At which pressure does the lattice parameter b of SiCO4 (Cmmm) reach 6.1489 Å, within 0.0200 Å? Calculations with PBE+D3(BJ) in ABINIT answer this. We are restricted to the settings 0, 2, 4 and 8 GPa, since these are the only ones for which calculations can be run.

Starting at 8 GPa, we find 5.9738 Å. The value so far is too low. Since pressure usually shortens the lattice parameters, the next setting lies on the side that corrects this, and it is 2 GPa. It gives 6.2567 Å.

By a linear estimate from the two latest runs the target lies at about 4.3 GPa, so the next run is made at 4 GPa, the nearest setting available. It gives 6.1476 Å. With this result inside the tolerance, the search is complete. It took three runs.